**The minimum direct gap of crystals that contain magnesium and a search for a chosen value**

Here we search 12 crystals that contain magnesium for one whose minimum direct gap comes to 1.726 eV within 0.060 eV. Calculations with PBE in VASP 6.6.1 are run for one candidate at a time.

For each candidate, the formation energy is known from previous calculations. These values are collected here.

```
candidate           formation energy (eV/atom)
Mg3CdO4 (P-4m2)                        -2.2120
Mg5ZnSe6 (R3)                          -1.1608
La2MgTiO6 (P2_1/c)                     -3.2927
Mg5HgO6 (P2/m)                         -2.2115
Y2Mg3P4 (P-43m)                        -0.7878
Mg4Te2SeS (R3m)                        -1.0597
MgZn3S4 (Pmm2)                         -0.9507
MgHfN2 (I-42d)                         -1.3150
MgCd2HgSe4 (Amm2)                      -0.6679
Mg2ZnCdS4 (P4mm)                       -0.9343
MgZn5Pb2Te8 (P3m1)                     -0.4219
MgSe (NiAs type)                       -1.2333
```

Our choice was guided by earlier results for crystals that contain magnesium, which show that those with a higher formation energy mostly have a smaller minimum direct gap.

We start with MgSe. Its minimum direct gap is 2.253 eV.

Since we are above the target, we look for a higher formation energy. For Y2Mg3P4 it is -0.7878 eV/atom, and the result is 1.770 eV.

This crystal fulfils the target of 1.726 eV. It is the one we were looking for, found after two runs.